## Which of the crystals that contain barium has the required band gap

The task is to find a crystal with a band gap of 1.5 eV, within 0.1 eV, among 11 crystals that contain barium. The band gap of each candidate is computed separately with PBEsol in Quantum ESPRESSO.

For each candidate, the formation energy from earlier calculations is:

```
candidate      structure  formation energy (eV/atom)
BaSrNCl              R3m                      -1.480
BaSrZrTiO6          Pmmm                      -3.296
Ba2SrCaZr4O12     I4/mmm                      -3.338
BaCaFeH6           F-43m                      -0.536
Ba3TiSn2O9         P-3m1                      -2.588
Ba2HfO4           I4/mmm                      -3.250
BaSrMgO3            Imm2                      -2.532
BaHfTi2O6         P4/mmm                      -2.833
BaSiSO6            F-43m                      -1.385
BaZr2SnO6           Pmm2                      -2.928
BaZrAl2O6            R32                      -2.973
```

In earlier results for crystals that contain barium, crystals with a higher formation energy mostly have a smaller band gap. This rule, which applies to crystals that contain barium, directs the search.

For BaZr2SnO6, the first candidate, the calculation gives 2.8 eV. The result exceeds the target. We therefore choose BaSrNCl, whose formation energy is higher (-1.480 eV/atom), and obtain 1.5 eV. This crystal is the one sought, and the search ends.